Which pressure gives LaZn2 (P6/mmm) the density of states near the Fermi level we want

Take LaZn2 (P6/mmm). Which pressure gives it a density of states near the Fermi level of 0.72 states/eV per atom, to within 0.01 states/eV per atom? We'll find out by running PBEsol in VASP. We can't pick any setting we like. We can run at 0, 1, 2, 3 and 4 GPa, and only there.

The first run is at 0 GPa, and it gives 0.82 states/eV per atom. Too high at the extreme setting. So we can drop that end and look only the other way. 1 GPa is next. The result is 0.78 states/eV per atom.

Good direction. Not enough, though. We push on to 2 GPa and get 0.75 states/eV per atom. Draw a straight line through the last two runs. It hits the target at about 3.0 GPa. The nearest setting we can use is 3 GPa. There we get 0.72 states/eV per atom. That is inside the tolerance. We end the search after four runs.